The task is to determine the share of Ga replaced by In that brings the transverse speed of sound of Ga4SbAs2P (Pm) to 1.9 km/s, allowing a deviation of 0.1 km/s. Each run is a MACE-MPA-0 calculation in MACE. Consider only 25, 50, 75 and 100 %, since runs at any other setting are not possible here.

At 50 %, the calculation yields 2.2 km/s.

Since the value is too high and one run does not fix the direction, a second point is taken at 100 %. It gives 1.9 km/s. Since this agrees with the target 1.9 km/s within the tolerance, the search stops here.